The question considered here is which share of Ti replaced by Zr gives TiSiO4 (P2) a mean nearest-neighbour distance of 1.6833 Å, to within 0.0020 Å. It is answered with PBEsol calculations carried out in GPAW 26.7.0. The set of settings at which calculations were possible is limited to 0, 33.3, 66.7 and 100 %.

Calculated at 66.7 %, the value is 1.6967 Å. The result exceeds the target, but one run alone does not show which way to move. A second run at 33.3 % gives 1.6884 Å.

A straight line through the last two results reaches the target at about 13 %. The nearest available setting is 0 %, which gives 1.6831 Å. With this result inside the tolerance, the search is complete after three runs.